The aim is to find the pressure at which the volume per atom of CuPd2Sn (P4/mmm) reaches 15.37 Å³, within 0.04 Å³. Calculations with HSE06 in the unnamed plane-wave code answer this. Only the settings 0, 2, 4 and 6 GPa were available for the runs.

We begin at 2 GPa. The result is 15.25 Å³.

The value obtained so far is too low. Since pressure lowers the volume per atom, the search moves to 0 GPa. This run gives 15.45 Å³. Between 0 GPa and 2 GPa there is no further setting to try. The target of 15.37 Å³ falls between their results, yet neither is close enough. Of the two, 0 GPa comes closest with 15.45 Å³. A straight line through both results crosses the target at roughly 0.8 GPa.